The aim was to find the biaxial strain in the (0001) plane at which the volume per atom of Ga3InO6 (R3) came to 10.133 Å³, within 0.010 Å³. The runs used PET-OMAD-S in UPET. Only a fixed set of settings was available for the simulations: -2.4, -1.6, -0.8 and 0 %.

The initial run was made at -1.6 % and gave 10.232 Å³.

With the current value too high, the search drew on a basic fact: stretching a crystal usually gives it more volume. Following it, the next run was made at -2.4 % and gave 10.140 Å³.

With that, the target of 10.133 Å³ was met, and the search stopped.